The entropy at 298 K of crystals of two elements and the search for a target value

For a set of 10 crystals of two elements, the task is to find one with an entropy at 298 K of 41 J/(K·mol of atoms), within 1 J/(K·mol of atoms). Candidates are calculated one by one with PET-OMAD-S in UPET 0.3.1. Earlier calculations provide the volume per atom of each candidate, as listed below.

| candidate | volume per atom (Å³) |
|---|---|
| MgB2 (P6/mmm) | 9.486 |
| GaNi (CsCl type) | 11.889 |
| ZnTe (wurtzite) | 28.019 |
| Ta7W (Im-3m) | 17.349 |
| HfAg (P4/nmm) | 18.829 |
| Cr3Sn (Pm-3n) | 13.223 |
| OsB2 (P6_3/mmc) | 8.941 |
| Al3Pd5 (Cmmm) | 14.136 |
| ZrTe (WC type) | 23.400 |
| Ta3Sb (Pm-3n) | 17.979 |

Earlier results for crystals of two elements show that those with a larger volume per atom mostly have a higher entropy at 298 K. This was used to guide the choice of the next candidate.

1. We start with Al3Pd5, which gives an entropy at 298 K of 32 J/(K·mol of atoms).
2. The result is below the target, so we choose a crystal with a larger volume per atom, namely HfAg (18.829 Å³). It gives 40 J/(K·mol of atoms).

This crystal meets the target within the tolerance, which ended the search after two runs.